**Biaxial strain in the (11-20) plane as a control parameter for the density of Al3CoCu (P3m1)**

This section determines which biaxial strain in the (11-20) plane brings the density of Al3CoCu (P3m1) to 4.85 g/cm³ within 0.01 g/cm³, using CHGNet 0.3.0 in the chgnet package. Calculations are available only at -2, -1, 0, +1 and +2 %.

At 0 %, the starting point, the value is 4.78 g/cm³.

It is known that stretching a crystal usually lowers its density. Given a result that is too low, the search continued with −2 %, which gave 4.85 g/cm³. At −2 %, the value is 4.85 g/cm³, within the tolerance of the target. This completes the search after two runs.